At what strain along [110] under uniaxial stress does the volume per atom of SrSnO3 (I4/mcm) come to 13.015 Å³, within 0.010 Å³? Calculations with PBEsol in VASP answer this. The available settings are limited to -3.6, -2.4, -1.2 and 0 %.

Our first try is at -1.2 %, which gives 13.183 Å³. Our current value is too high, and stretching a crystal usually gives it more volume. The search therefore moves to -2.4 %, which gives 13.101 Å³. From a straight line through the previous two runs, the estimate is about -3.7 %. The next run is at -3.6 %, as near to it as we can get, giving 13.021 Å³. This lies within the tolerance around the target of 13.015 Å³, and the search stops after three runs.

The following table gathers every run described so far, listed in the order they were made.

```
strain (%)	volume per atom (Å³)
-1.2	13.183
-2.4	13.101
-3.6	13.021
```